### Target product of resistivity and mean free path for RuO2 (rutile), varying the strain along [110] under uniaxial stress

This search looks for the strain along [110] under uniaxial stress that brings the product of resistivity and mean free path of RuO2 (rutile) to 11.1 ×10⁻¹⁶ Ω m², within 0.1 ×10⁻¹⁶ Ω m², using PBEsol in VASP. The settings open to us are limited to 0, +0.75, +1.5 and +2.25 %.

The first run, at 0 %, gives 11.7 ×10⁻¹⁶ Ω m². The first run used an extreme setting and gave a value that is too high, so only settings on one side remain. Next is +0.75 %, which gives 11.5 ×10⁻¹⁶ Ω m².

Drawing a straight line through the last two results puts the target near +2.25 %. Next run at +2.25 %, the nearest available, gives 11.1 ×10⁻¹⁶ Ω m². Target reached within the tolerance after three runs, so no further runs are needed.

All runs above, in order of execution:

\begin{tabular}{lr}
\hline
strain (\%) & resistivity × mean free path (×10⁻¹⁶ Ω m²) \\
\hline
0 & 11.7 \\
0.75 & 11.5 \\
2.25 & 11.1 \\
\hline
\end{tabular}